**Finding a crystal with a chosen density among crystals of space group I4/mmm that contain palladium**

Among 14 crystals of space group I4/mmm that contain palladium, one with a density of 7.584 g/cm³ is wanted, to within 0.300 g/cm³. The density is obtained for each candidate in turn with PBEsol, using VASP 6.6.1.

The table below gives the known mean atomic mass of each candidate.

```
candidate       mean atomic mass (u)
HgPd3                          130.0
CaPd2As2                        80.6
SrPd2As2                        90.1
FePdPt2                        138.1
Rb2AgPdF6                       49.9
BaCaPd4P4                       72.7
Co4Pd                           68.4
BePd2                           74.0
Co3Pd2                          77.9
Cr2Pd5Pt                       103.9
Li2PdH2                         24.5
BaPd2As2                       100.0
Ti3Pd2                          71.3
Mn2Fe2Co10NiPd                  61.0
```

Earlier results for crystals of space group I4/mmm that contain palladium show that those with a higher mean atomic mass mostly have a higher density. This trend, which holds for crystals of space group I4/mmm that contain palladium, guides the choice of candidates.

The first candidate is CaPd2As2, with a density of 7.200 g/cm³. The value is too low. A crystal with a higher mean atomic mass is taken next, SrPd2As2 (90.1 u), and gives 7.693 g/cm³. Being within the tolerance, this crystal satisfies the search, and no further candidates are examined.